For MoN (NiAs type), we search for the share of Mo replaced by Nb that brings the lattice parameter a to 2.917 Å, accepting any result within 0.004 Å. All runs use PET-MAD-S 1.6 in UPET 0.3.1. Runs are available at 0, 33.3, 50, 83.3 and 100 % and at no other settings.

At 100 %, the starting point, the calculation yields 2.931 Å. With the first run at a limit of the range and its value too high, the remaining choices all lie on one side. The run at 83.3 % yields 2.916 Å. The result is close enough to the target of 2.917 Å, and no further runs are needed.